This entry records the search for a crystal, among 11 crystals that contain nitrogen, with a band gap of 1.9 eV, within 0.2 eV. The band gap is calculated with GLLB-SC in GPAW 26.7.0, one candidate at a time. The crystal structures had been relaxed with PBEsol before these calculations were performed. The mean atomic mass of each candidate is already known and is listed below.

```
candidate,structure,mean atomic mass (u)
AlIn5N6,Cm,57
Zr3Sn3N8,R-3m,53
GeSn2N4,P2_1/m,52
Ge2SnN4,R3m,46
AlN,wurtzite,20
Mg3Al2N4,C2/c,20
Si5SnN8,F-43m,27
Ca4SbBr2N,I-4m2,57
Li2ZrN2,P-3m1,27
SnH5CI3N2,Amm2,45
ScAl3N4,Pm-3m,23
```

Among crystals that contain nitrogen, earlier results indicate that a higher mean atomic mass mostly goes with a smaller band gap. The choice of candidates follows this trend.

Calculated first, AlN gives a band gap of 6.4 eV.

That is too high, so the next candidate has a higher mean atomic mass: AlIn5N6, at 57 u. It gives 0.9 eV.

The straight line defined by the last two results meets the target at a mean atomic mass of approximately 50 u. The next calculation is therefore for GeSn2N4, whose mean atomic mass of 52 u is the closest available, and it gives 1.8 eV.

The deviation from the target is within the tolerance, which identifies this crystal as the one sought.